## Crystals that contain oxygen: which one has the wanted Fermi velocity

This search covers 12 crystals that contain oxygen. The goal is a Fermi velocity of 3.0 ×10⁵ m/s, within 0.1 ×10⁵ m/s. Each candidate is calculated in turn with r2SCAN in GPAW 26.7.0. The structures used here come from an earlier relaxation with PBEsol.

Below is the mean atomic mass of each candidate, known before the search.

| candidate | structure | mean atomic mass (u) |
|---|---|---|
| SrFeO2 | P4/mmm | 43.87 |
| MgCuO2 | P-6m2 | 29.96 |
| HgO | rock salt | 108.29 |
| CuO | rock salt | 39.77 |
| CuAuO2 | R-3m | 73.13 |
| CuO | wurtzite | 39.77 |
| AlCuO2 | R3m | 30.63 |
| VPbCO | P3m1 | 71.54 |
| MnO | rock salt | 35.47 |
| NiO | zinc blende | 37.35 |
| CoO | rock salt | 37.47 |
| GaCuO2 | P-6m2 | 41.32 |

The choice of candidate relies on earlier results for crystals that contain oxygen. In those results, the Fermi velocity is mostly higher where the mean atomic mass is higher.

The first crystal tried is HgO, with a Fermi velocity of 3.2 ×10⁵ m/s.

The last result is too high. A lower mean atomic mass should help, so VPbCO (71.54 u) is calculated. It gives 6.2 ×10⁵ m/s.

This goes against the rule of thumb. VPbCO moved the result away from the target. Factors other than the mean atomic mass play a part. Since the result is above the target, the next candidate should have a lower mean atomic mass. We choose MgCuO2 (29.96 u), which gives 3.0 ×10⁵ m/s.

The result is within the tolerance of the target. This crystal is the answer, found after three runs.